We want to find the pressure at which Cs3I2Br (C2/m) has a density of 5.135 g/cm³, give or take 0.060 g/cm³. To get there, we run PET-OMAD-S in UPET. We can only run it at 0, 1.5, 3 and 6 GPa, so those are the settings to pick from.

First try: 0 GPa, which gives 4.697 g/cm³. So far the result is too low. The physics helps here: pressure raises the density. Following that, we pick 3 GPa, which comes out at 5.479 g/cm³.

A straight line through the last two runs hits the target at about 1.7 GPa. The nearest setting we can use is 1.5 GPa, which gives 5.147 g/cm³. That lands inside the tolerance around the target of 5.135 g/cm³, so we stop.